**Searching crystals of the CsCl type for a target Young's modulus**

The search covers 12 crystals of the CsCl type. The goal is a Young's modulus of 44 GPa, within 4 GPa. Each candidate is calculated in turn with AM05 in SIESTA. Earlier calculations provide the mean nearest-neighbour distance of every candidate. The table shows them.

```
candidate  mean nearest-neighbour distance (Å)
CsI                                      3.970
NaCd                                     3.188
SrTl                                     3.510
CsCl                                     3.575
LiAu                                     2.654
CsAu                                     3.636
LiAg                                     2.702
LuAu                                     3.012
CsBr                                     3.732
YAu                                      3.060
SrMg                                     3.578
HfAu                                     2.903
```

Earlier results on crystals of the CsCl type give a trend. Where the mean nearest-neighbour distance is larger, the Young's modulus is mostly lower. The choice of candidate follows it.

The first calculation, for CsI, gives 18 GPa. The result is below the target, so a crystal with a smaller mean nearest-neighbour distance comes next. This is CsAu, with 3.636 Å. Its result is 23 GPa. This is below the target. A candidate with a smaller mean nearest-neighbour distance is needed, and SrTl (3.510 Å) is chosen. It gives 45 GPa. This crystal meets the target of 44 GPa. The search stops here.